## Finding the pressure for a set change in volume per atom in TaCrAlC (P-3m1)

The search varies the pressure until the change in volume per atom of TaCrAlC (P-3m1) matches -5.518 % within 0.400 %, using PBEsol in GPAW. Only the settings 5, 10, 15 and 20 GPa are available for this search.

Starting at 15 GPa, the calculation gives -6.281 %. The value is too low, and a single run gives no direction, so the next run uses 5 GPa. It yields -2.339 %. Since the results at 5 GPa and 15 GPa bracket the target, the search continues at 10 GPa, between the two. This gives -4.416 %. The settings 10 GPa and 15 GPa are neighbours, and the target of -5.518 % lies between their results, but neither result falls within the tolerance. The closest is 15 GPa, with -6.281 %. A straight line between the two results reaches the target at about 13.0 GPa.

All runs appear below in the sequence in which they were carried out.

| pressure (GPa) | change in volume (%) |
|---|---|
| 15 | -6.281 |
| 5 | -2.339 |
| 10 | -4.416 |